# Finding the biaxial strain in the (100) plane at which NaCdSb (Pnma) reached a chosen density

This search looked for the biaxial strain in the (100) plane that gave NaCdSb (Pnma) a density of 5.39 g/cm³, within 0.02 g/cm³. The density was calculated with r2SCAN, using VASP. Runs were possible only at the settings -2.4, -1.2, 0, +1.2 and +2.4 %, so the calculations were limited to these values.

The first setting tried was −2.4 %, and the result was 5.47 g/cm³.

At this point the value was too high. From physics, stretching a crystal usually lowers its density. Following this, 0 % was run next and gave 5.30 g/cm³.

From a straight line through the two most recent runs, the target lay at about −1.3 %. The next run was made at −1.2 %, the nearest available setting, and gave 5.38 g/cm³.

Since this lay within the tolerance, no further runs were needed, and three runs had been made in total.